Here we search among 14 crystals that contain germanium for a minimum direct gap of 4.03 eV. A result within 0.10 eV counts as a match. We calculate the candidates one after another with LDA in VASP. Before we start, it helps to look at the known mean atomic mass of each candidate, listed below.

| candidate | structure | mean atomic mass (u) |
|---|---|---|
| Zr3GeO8 | Pmm2 | 39.5 |
| CdGeN2 | R-3m | 53.3 |
| Si7Ge | P-43m | 33.7 |
| In2Cd3GeO8 | Cm | 54.8 |
| YNbSiGeS8 | I-4m2 | 44.9 |
| HfTiGe2O8 | I-4m2 | 41.6 |
| Cu2GeS3 | Cc | 49.3 |
| Si4GeSn5 | Imm2 | 77.9 |
| MgZnGe2O6 | R3 | 33.1 |
| Si3Ge5 | Cm | 55.9 |
| Si3GeO8 | P2/m | 23.7 |
| SrGaGeH | P3m1 | 57.7 |
| ZrGeO4 | I4_1/a | 38.0 |
| Hf2SiGeO8 | C2/m | 48.8 |

Let us use what is already known about crystals that contain germanium. For these crystals, earlier results show that a higher mean atomic mass mostly comes with a smaller minimum direct gap, and this helps us decide which candidate to try.

We begin the search with YNbSiGeS8. The result is 0.79 eV.

Since the value is too low, a crystal with a lower mean atomic mass is chosen next. This is Si3GeO8, with 23.7 u, and it gives 3.98 eV.

That is within the tolerance, which means we have found the crystal we wanted.